Using the unnamed code with PBE, we vary the share of Sr replaced by Ca for Sr2HgSn (I4/mmm) until its volume per atom comes to 29.644 Å³, within 0.200 Å³. The available runs cover 0, 25, 50, 75 and 100 % and no other settings.

Starting from 25 %, the calculation returns 32.038 Å³.

Too high, but a single run does not tell us the direction. At 50 % the result is 30.872 Å³.

A linear estimate from the last two runs puts the target near 76 %. We run at 75 %, the closest available setting, and obtain 29.666 Å³.

This is within the tolerance, so the search stops here.

The table below lists all runs described above, in the order in which they were made.

| share replaced (%) | volume per atom (Å³) |
|---|---|
| 25 | 32.038 |
| 50 | 30.872 |
| 75 | 29.666 |